Which of 11 crystals that contain nickel has a transverse speed of sound of 1.74 km/s, within 0.06 km/s? We calculated the transverse speed of sound with PET-OMat-S in UPET, one candidate at a time. Earlier calculations provide the mean nearest-neighbour distance for all candidates. The table lists them.

| candidate | mean nearest-neighbour distance (Å) |
|---|---|
| MnFeNi2 (Pmmm) | 2.509 |
| Al5Ni2Cu2Ir (Cm) | 2.448 |
| Ta2Ni (I4/mcm) | 2.566 |
| Zn2Ni3O5 (R-3m) | 2.130 |
| FeNi4Pd2Pt (P4mm) | 2.535 |
| Ti2Ni2PtSi (P2_1/m) | 2.426 |
| Fe4Co2NiPt (Amm2) | 2.480 |
| NiRu2 (P-62m) | 2.594 |
| Ni3Cu2AuSn2 (Pm) | 2.598 |
| La3Ni2 (R-3) | 2.854 |
| Ni3Ru (R-3m) | 2.508 |

For crystals that contain nickel, earlier results show that the transverse speed of sound is mostly lower where the mean nearest-neighbour distance is larger. The search made use of this.

We began with Zn2Ni3O5, which gives 3.38 km/s. To lower the result, we chose MnFeNi2, whose mean nearest-neighbour distance is larger (2.509 Å). This gives 2.71 km/s. The value is too high. The next candidate, La3Ni2, has a larger mean nearest-neighbour distance of 2.854 Å and gives 0.99 km/s. To raise the result, we chose Ni3Cu2AuSn2, whose mean nearest-neighbour distance is smaller (2.598 Å). This gives 1.77 km/s. The result is within the tolerance, so the search ends with this crystal after four runs.